Finding a crystal with a given shear modulus among crystals of space group P2_1/c

The aim is to identify, among 9 crystals of space group P2_1/c, one with a shear modulus of 48 GPa (within 3 GPa), calculating candidates one after another with SevenNet-l3i5 in SevenNet.

Listed below is the volume per atom for each candidate, as known from earlier calculations.

```
candidate	volume per atom (Å³)
CoAuSe4	19.837
RbCOF3	16.702
LiLa2TaO6	13.321
YScAl2O6	11.751
ZnSnN2	14.608
YNbO4	13.615
PdPtTe4	25.139
NbAlO4	9.661
TiTaO4	11.572
```

Earlier results for crystals of space group P2_1/c show that those with a larger volume per atom mostly have a lower shear modulus. This trend guided the choice of candidates.

1. First in line is YScAl2O6, yielding 62 GPa.
2. Too high. A crystal with a larger volume per atom is chosen, YNbO4 (13.615 Å³), and gives 76 GPa.
3. This step, to YNbO4, took the result away from the target despite the rule of thumb, and the volume per atom is therefore not all that matters. As the value is above the target, RbCOF3 is chosen next for its larger volume per atom of 16.702 Å³, and it gives 4 GPa.
4. A straight line through the last two results puts the target at a volume per atom of about 14.816 Å³. Of the remaining candidates, ZnSnN2 comes nearest (14.608 Å³) and gives 48 GPa.

This matches 48 GPa within the tolerance, and the search ends with this crystal.